This section records a search among 11 crystals of three elements for one with a density of 4.15 g/cm³, with a tolerance of 0.20 g/cm³. Candidates are calculated one after another with PET-OMat-S using UPET 0.3.1.

The table below gives the known mean atomic mass of each candidate.

```
candidate          mean atomic mass (u)
Ca2CoO3 (Immm)                     31.2
Ge4SeS3 (Pm-3m)                    58.2
TaSnS8 (P422)                      55.6
TaAlN (P4/nmm)                     74.0
Fe5Ni3Pt2 (R-3m)                   84.5
BaZn2P2 (P-3m1)                    66.0
Co5AuSn6 (P-3m1)                  100.3
AlFeCo2 (Heusler)                  50.2
Ti3AlB (Pm-3m)                     36.3
PdPtSi2 (Cc)                       89.4
Al4AsN3 (P3m1)                     28.1
```

Earlier results for crystals of three elements show that those with a higher mean atomic mass mostly have a higher density. This trend, which holds for crystals of three elements, guides the choice of candidates.

1. For PdPtSi2, the first candidate, the density comes out at 9.77 g/cm³.
2. The value is too high. A crystal with a lower mean atomic mass is taken next, AlFeCo2 (50.2 u), and gives 7.23 g/cm³.
3. Too high, so the search moves to a lower mean atomic mass. Al4AsN3, at 28.1 u, yields 3.46 g/cm³.
4. A linear estimate from the last two results places the target at a mean atomic mass of about 32.1 u. The nearest remaining candidate is Ca2CoO3, at 31.2 u, which yields 4.13 g/cm³.

Being within the tolerance, this crystal satisfies the search, and no further candidates are examined.